### Dependence of the uniaxial stress of W3MoSi8 (C2/m) on strain along [010] under uniaxial stress

We sought the strain along [010] under uniaxial stress at which the uniaxial stress of W3MoSi8 (C2/m) reaches -7.05 GPa, within 0.70 GPa, using MACE-MPA-0 calculations in MACE. The calculations are limited to -1.5, -0.75, +0.75 and +1.5 %.

The starting point was +0.75 %, which gave 3.37 GPa.

So far the result is too high. It is known that more stretching needs more tensile stress. The search therefore moves to -1.5 %. There the value is -6.60 GPa. This lies within the tolerance of the target value. No further runs are needed.